We look for the pressure that brings the volume per atom of MgCdPb2O4 (P4mm) to 16.477 Å³, to within 0.100 Å³, calculating with rev-vdW-DF2 in VASP. Only the settings 0, 2, 4 and 6 GPa were available for the calculations.

The search begins at 0 GPa, with a result of 17.710 Å³.
The value so far is too high. Since pressure lowers the volume per atom, the next setting should lie on the side that corrects this, so we try 2 GPa, which gives 16.413 Å³.
With this result inside the tolerance, we can stop the search.
From interpolation between the runs, exactly 16.477 Å³ corresponds to roughly 1.90 GPa.